The question for MnBi2Te4 (R-3m) is at which biaxial strain in the (0001) plane its strain normal to the plane reaches 3.095 %, within 0.300 %. We answer it with rev-vdW-DF2 calculations in VASP. Only the settings -3, -1.5, +1.5 and +3 % are available for runs.

A first run at +1.5 % yields −1.658 %. Our current value was too low. Physics helps here: a crystal that is stretched in a plane usually gets thinner across it. That fixes the side of the next setting, −3 %, and the run there gave 3.102 %. That result falls inside the tolerance, and the search ends after two runs.